We look for the share of Zr replaced by Nb at which ZrN (rock salt) has a density of states near the Fermi level of 0.407 states/eV per atom. A result within 0.010 states/eV per atom of this counts as a match. All runs use PBE in VASP 6.6.1. We cannot choose any setting we like here. The only ones we can run are 0, 25, 50, 75 and 100 %.

Our first calculation is at 75 %, and the result is 0.483 states/eV per atom. The value is above the target. With only one result, we do not yet know which direction lowers it, so we try 100 % next and get 0.546 states/eV per atom. The last two runs define a straight line, and that line reaches the target near 45 %. The closest setting on offer is 50 %. It gives 0.437 states/eV per atom. A straight line through the last two runs reaches the target at about 36 %. The nearest setting available is 25 %, and it gives 0.410 states/eV per atom. Because this is within the tolerance, the search is finished after four runs.